Which of 15 crystals that contain nitrogen has a formation energy of −2.21 eV/atom, within 0.10 eV/atom? We calculate the formation energy one candidate at a time with PBEsol in SIESTA 5.4.2. The table below lists the volume per atom for every candidate, taken from earlier calculations.

```
candidate	structure	volume per atom (Å³)
GaN	P4_2/mnm	12.1
TaVN2	P-6m2	9.6
Al2Ga3P4N	R3m	18.7
MgCuNCl	I-4m2	13.3
Pb4Bi2PN	Amm2	26.7
AlGa3Sb2N2	Cmm2	18.7
HfTi2CN2	C2/m	10.4
Zr3HfCr2N6	P-3m1	11.0
SrLi4N2	I4_1/amd	14.0
Ti7NbN8	C2/m	9.5
TiN	rock salt	9.4
ZnGeAsN	P3m1	16.8
YSc2N3	P2_1/m	12.3
GaAs3N4	P-4m2	14.0
AlIn3Sb3N	R3m	27.5
```

Earlier results for crystals that contain nitrogen show that those with a larger volume per atom mostly have a higher formation energy. We use this to guide the choice.

The first candidate is MgCuNCl, with a formation energy of −0.37 eV/atom. Too high. We move to TiN, whose volume per atom is smaller at 9.4 Å³, and get −2.17 eV/atom. That lies close enough to −2.21 eV/atom, so this is the crystal the search was meant to find.